We want the volume per atom of TiVO4 (Cmmm) to come to 10.853 Å³, within 0.020 Å³, by changing the biaxial strain in the (001) plane. Calculations with PBE in VASP show when it does. Only the settings 0, +1, +2 and +3 % are available for runs.

At +1 %, the first result is 10.530 Å³.

The value is too low. Since stretching a crystal usually gives it more volume, the next setting to try is +2 %, which gives 10.686 Å³.

From the last two runs, a linear estimate puts the target at about +3.1 %. At +3 %, the nearest available setting, the result is 10.849 Å³.

The result is within the tolerance, so no more runs are needed. The search took three runs.